## Searching crystals of space group Imm2 for a given density

The question: which of 11 crystals of space group Imm2 has a density of 2.2 g/cm³, within 0.1 g/cm³? We calculate the density with GFN1-xTB in tblite, one candidate at a time. We start from the known mean atomic mass of each candidate:

| candidate | mean atomic mass (u) |
|---|---|
| SiGe3 | 61.49 |
| AlB7P8 | 21.90 |
| B4P3N | 18.77 |
| Al2GaP3 | 36.10 |
| AlGa4As5 | 68.05 |
| AlGa2P3 | 43.23 |
| W3SnS8 | 77.23 |
| TaNbMo2S8 | 60.19 |
| B5As2N3 | 24.59 |
| GeSnC14 | 22.47 |
| Al5SbAs2P2 | 46.85 |

For crystals of space group Imm2, earlier results suggest a simple rule: a higher mean atomic mass mostly means a higher density. We follow it here. The first candidate is Al2GaP3, and its density comes out as 2.8 g/cm³. The value is too high. Going to a lower mean atomic mass, the next candidate is B5As2N3 at 24.59 u, giving 4.8 g/cm³. B5As2N3 does not follow the rule of thumb, as its result lies further from the target. So the mean atomic mass alone does not settle it, and we continue. Since the result is above the target, we pick B4P3N, with a lower mean atomic mass of 18.77 u. Result: 2.2 g/cm³. That matches 2.2 g/cm³ within the tolerance, so this crystal is our answer.